### Finding the right pressure for a chosen mean nearest-neighbour distance in MnGaPd2 (Heusler)

For MnGaPd2 (Heusler), the aim is a mean nearest-neighbour distance of 2.575 Å, within 0.007 Å. The question is what pressure gets there, and PBEsol calculations in VASP answer it. The calculations can only be run at a fixed set of settings: 0, 5, 10 and 20 GPa.

At 0 GPa, the starting point, the result is 2.640 Å. It is well established that pressure usually brings the atoms closer together. Given that the current value is too high, 5 GPa is the natural next choice, and it yields 2.616 Å. By a linear estimate from the last two runs, the target lies near 13.5 GPa. The run at 10 GPa, the nearest setting available, gives 2.595 Å. That was a move in the right direction, only too short. A run further on, at 20 GPa, yields 2.559 Å. The search ends without a match. The settings 10 GPa and 20 GPa are neighbours, and the target of 2.575 Å lies between their results, yet neither comes within the tolerance. The closer of the two is 20 GPa, with 2.559 Å, and a straight line between the two results reaches the target at about 15.6 GPa.